We searched 8 crystals of two elements for one with a minimum direct gap of 2.564 eV, to within 0.100 eV. Candidates were calculated one after the other with QSGW in VASP. The geometries entering these calculations come from a prior relaxation with PBEsol.

The following table gives the known mean atomic mass of each candidate.

```
candidate         mean atomic mass (u)
CdS (wurtzite)                   72.23
MgO (rock salt)                  20.15
In2O3 (R-3c)                     55.53
ZnS (wurtzite)                   48.72
TlCl (rock salt)                119.91
Ga2O3 (R-3c)                     37.49
Y2Se3 (P-3m1)                    82.95
ZnO (rock salt)                  40.69
```

Earlier results for crystals of two elements show that those with a higher mean atomic mass mostly have a smaller minimum direct gap. We use this to guide the choice of candidates.

1. For the first candidate, Ga2O3, the calculation yields a minimum direct gap of 6.247 eV.
2. Since the result is too high, we moved to a higher mean atomic mass and calculated Y2Se3 (82.95 u), obtaining 2.614 eV.

With this result, the crystal is identified after two runs.